The aim is to find, among 11 crystals that contain manganese, one with a Debye temperature of 604.55 K, within 10.00 K. Candidates are calculated one after another with MACE-MPA-0 in MACE.

Previous calculations provide the mean nearest-neighbour distance for all candidates:

| candidate | mean nearest-neighbour distance (Å) |
|---|---|
| Mn2FeCo2 (I4/mmm) | 2.4091 |
| MnPdPtRu (Pmmm) | 2.7379 |
| MnFe2Pd (P-6m2) | 2.5215 |
| MnAsPO6 (P312) | 1.8045 |
| MnRhP4 (P2/m) | 2.2611 |
| ScMnAu4 (C2/m) | 2.8369 |
| MnCrO4 (P2_1/m) | 1.9226 |
| TiMnSb2 (P-3m1) | 2.7393 |
| Mn3Fe5 (Im-3m) | 2.4406 |
| Mn2GaCo4Si (R-3m) | 2.4073 |
| MnCu2PbS4 (I-42m) | 2.3232 |

Earlier results for crystals that contain manganese show that those with a larger mean nearest-neighbour distance mostly have a lower Debye temperature. This guides the choice of the next candidate. The first calculation, for Mn3Fe5, gives 464.32 K. The value lies below the target, so the next candidate needs a smaller mean nearest-neighbour distance. MnRhP4, with 2.2611 Å, gives 605.92 K. That matches the target of 604.55 K, so this is the crystal sought. The search stops here.